Our aim was to find a candidate among 14 crystals of two elements with a band gap within 0.30 eV of 7.25 eV. The calculations were done one crystal at a time in GPAW with r2SCAN+D3(BJ). All crystal structures come from an earlier relaxation with r2SCAN. To guide the search, the table shows the known mean atomic mass of each candidate.

| candidate | structure | mean atomic mass (u) |
|---|---|---|
| Li2Se | antifluorite | 30.95 |
| Ga2Te5 | I4/m | 111.06 |
| Mg2Si | antifluorite | 25.56 |
| AuSn | NiAs type | 157.84 |
| GaAs | zinc blende | 72.32 |
| InSb | C2/m | 118.29 |
| K3Bi | Fm-3m | 81.57 |
| CO2 | I-42d | 14.67 |
| GeSn | NiAs type | 95.67 |
| MgSe | zinc blende | 51.64 |
| Ge3C | P-4m2 | 57.48 |
| Al2Pb | antifluorite | 87.05 |
| BaGa5 | P6/mmm | 80.99 |
| In2S | Pn-3m | 87.23 |

Previous results for crystals of two elements suggest that the mean atomic mass and the band gap tend to move in opposite directions: a higher mean atomic mass mostly means a smaller band gap. We let this guide our choice.

First we calculated Al2Pb: 0.00 eV. The result is too low. CO2, with a mean atomic mass of 14.67 u, is a candidate with a lower mean atomic mass, and it gives 8.54 eV. Following a straight line through the last two points, the target should be at a mean atomic mass of roughly 25.60 u. Mg2Si (25.56 u) is the closest remaining candidate, and it gives 0.45 eV. That is where we had to stop. Our results and the search rule point to a mean atomic mass somewhere between 14.67 u and 25.56 u, and none of the candidates left on the list sits in that range. CO2 came closest, with 8.54 eV.